Runs with PBEsol in VASP determine at which share of Hg replaced by Mg the density of HgTe (zinc blende) comes to 4.93 g/cm³, within 0.20 g/cm³. Runs can be made at 0, 25, 50, 75 and 100 % and at no other settings.

At 50 %, the first run yields 5.87 g/cm³. This lies above the target. To find the direction, a second run is made at 75 %, which gives 4.83 g/cm³. This lies within the tolerance, and the search is complete.